Finding the biaxial strain in the (001) plane that gives Zr3Ru2WSi3 (Amm2) a chosen mean nearest-neighbour distance

The task is to find the biaxial strain in the (001) plane at which Zr3Ru2WSi3 (Amm2) has a mean nearest-neighbour distance of 2.6059 Å, within 0.0020 Å, using PBE in VASP. Calculations are available only at -1.5, 0, +1.5 and +3 %.

A first run at 0 % yields 2.5892 Å. The value so far is too low. Since stretching a crystal usually moves its atoms apart, the next setting is +1.5 %, which gives 2.6063 Å. The target is reached at +1.5 %, where the value is 2.6063 Å. Between the runs, exactly 2.6059 Å corresponds to about +1.46 %.